Target: a formation energy of −1.07 eV/atom for ZrNb3B8 (P6/mmm), within 0.01 eV/atom, to be reached by adjusting the share of Nb replaced by Ti. Runs use r2SCAN in VASP. Runs are possible only at 0, 33.3, 66.7 and 100 %.

A first calculation at 33.3 % yields −0.92 eV/atom.

Too high. With one point the direction is unknown, so the next run is at 66.7 %, giving −1.00 eV/atom.

A linear estimate from the last two runs points to about 96 %. The closest available setting, 100 %, gives −1.07 eV/atom.

Target reached within the tolerance after three runs, so no further runs are needed.